The task is to find, among 10 crystals of space group P6/mmm, one with a formation energy of −0.2630 eV/atom ± 0.0300 eV/atom. Candidates are calculated one by one with RPA@r2SCAN in VASP 6.6.1. The structures were relaxed with r2SCAN before these calculations. The candidates and their known mean atomic mass are as follows:

```
candidate  mean atomic mass (u)
WB2                       68.49
NbB2                      38.18
ScB2                      22.19
MoB2                      39.19
ScGa2                     61.47
NbMoB4                    38.68
ScAl2                     32.97
BaSn5                    121.81
VB2                       24.19
TiCu2                     58.32
```

Earlier results for crystals of space group P6/mmm show that a higher mean atomic mass mostly goes with a higher formation energy. This guides the choice among the candidates.

The first calculation, for TiCu2, gives −0.0678 eV/atom. This is above the target. A candidate with a lower mean atomic mass is needed, and NbB2 (38.18 u) is chosen. It gives −0.7350 eV/atom. The result is below the target, so a crystal with a higher mean atomic mass comes next. This is MoB2, with 39.19 u. Its result is −0.2713 eV/atom. Its value meets the target of −0.2630 eV/atom. This is the crystal that was looked for.